At which shear strain between [11-20] and [0001] does the band gap of B6Sb5P (P31m) reach 0.943 eV, within 0.004 eV? Calculations with r2SCAN in the unnamed code answer this. The available runs use 0, +1.5, +3 and +4.5 %, and nothing lies in between.

We start at +1.5 % and obtain 0.929 eV.

The value is too low, but one run cannot tell us the direction. So we try 0 % and obtain 0.942 eV.

That is close enough to the target of 0.943 eV, and the search ends here.